Among 11 crystals that contain barium, I searched for a transverse speed of sound of 2.28 km/s within 0.05 km/s, running MACE-MPA-0 in MACE for one candidate at a time.

The table lists the candidates and their mean atomic mass, which is known in advance.

| candidate | structure | mean atomic mass (u) |
|---|---|---|
| BaNa3Sr2P3 | Amm2 | 52.72 |
| Ba3PbO | Pm-3m | 127.04 |
| Ba2ZrSnO6 | Fm-3m | 58.06 |
| Ba2Hf3PbO9 | P4/mmm | 77.42 |
| Ba2SnO4 | Pbam | 65.34 |
| Ba2TiTaO6 | P4/mmm | 59.95 |
| KBaZrNbO6 | F-43m | 45.66 |
| BaTaPO2 | P4/mmm | 76.25 |
| Ba4S3O | Pm-3m | 82.69 |
| BaCaZr2O6 | Pmm2 | 45.59 |
| Ba2HfPbO6 | P4/mmm | 75.63 |

For crystals that contain barium, previous results show a trend: higher mean atomic mass, mostly lower transverse speed of sound. The choice of candidates follows it.

The calculated transverse speed of sound of BaCaZr2O6, the first candidate, is 3.41 km/s.

Too high. Moving to a higher mean atomic mass, I ran Ba4S3O (mean atomic mass 82.69 u) and got 2.42 km/s.

Too high, so next a crystal with a higher mean atomic mass: Ba3PbO (127.04 u), which gives 1.80 km/s.

Nothing found. Going by the data collected and the rule the search follows, the window for mean atomic mass is 82.69 u to 127.04 u, and no remaining candidate sits inside it. The nearest value came from Ba4S3O: 2.42 km/s.